## Strain along [001] under uniaxial stress needed to reach a target band gap in AlGa3O6 (Cm)

For AlGa3O6 (Cm), the question is which strain along [001] under uniaxial stress gives a band gap of 4.90 eV, within 0.01 eV. Calculations with GLLB-SC, run in GPAW 26.7.0, are used to answer it. All structures were first relaxed with PBE. Only then were the listed properties calculated, with a different method. Calculations are available only at the following settings: -0.75, 0, +0.75 and +1.5 %.

The search starts at 0 %, and the value there is 4.86 eV. The value falls short of the target, but from one run the direction cannot be known. A second run at +1.5 % gives 4.77 eV. From the last two runs, a linear estimate places the target at roughly -0.67 %. The next run is at -0.75 %, the closest available setting, and yields 4.90 eV. Since this lies within the tolerance, the search is finished.